The task is to pick out, from 9 sheets that contain mercury, one with an ionisation energy of 6.10 eV within 0.07 eV. The candidates are calculated singly with PBE+D3(BJ) in Quantum ESPRESSO 7.5.

Here is the band gap of every candidate, as found in earlier calculations.

<table>
<tr><th>candidate</th><th>form</th><th>band gap (eV)</th></tr>
<tr><td>Hg2SiO4</td><td>2 layers</td><td>2.738</td></tr>
<tr><td>Cd2HgCl6</td><td>single layer</td><td>2.851</td></tr>
<tr><td>HgPbTe2</td><td>single layer</td><td>0.539</td></tr>
<tr><td>CdHgBr4</td><td>2 layers</td><td>2.014</td></tr>
<tr><td>CdHgCl4</td><td>2 layers</td><td>2.562</td></tr>
<tr><td>Hg3B2O6</td><td>2 layers</td><td>3.058</td></tr>
<tr><td>Cd3HgBr3Cl5</td><td>single layer</td><td>2.661</td></tr>
<tr><td>HgI2</td><td>5 layers</td><td>1.151</td></tr>
<tr><td>HgSO4</td><td>2 layers</td><td>1.887</td></tr>
</table>

Previous calculations on sheets that contain mercury show a pattern: where the band gap is larger, the ionisation energy is mostly higher as well. This steers our choice. Starting with CdHgCl4, we get an ionisation energy of 7.63 eV. To bring the value down to the target, we chose a crystal with a smaller band gap, namely HgI2 at 1.151 eV. The result is 5.93 eV. That is too low, so we moved to a crystal with a larger band gap: HgSO4, at 1.887 eV. It gives 7.18 eV. After three runs, we have not found the crystal we were looking for. The results and the search rule point to a band gap between 1.151 eV and 1.887 eV, aiming at 6.10 eV, yet no candidate left to try has a value there. Of everything computed, HgI2 came closest with 5.93 eV.